# Finding the pressure that gives CeO2 (fluorite) the wanted band gap

The question is at which pressure the band gap of CeO2 (fluorite) reaches 2.00 eV, within 0.01 eV. We answer it with PBEsol calculations in FLEUR. We can only run the calculation at a fixed set of settings, namely 0, 2.5, 5 and 10 GPa.

Starting at 5 GPa, the result is 2.08 eV. That's over the target, and a single run doesn't show the direction. So we try 2.5 GPa, and that gives 2.04 eV.

A linear estimate from the last two points puts the target near 0.0 GPa. So we go to 0 GPa, the closest available setting, and get 2.01 eV. So the result falls within the tolerance, and the search is finished after three runs.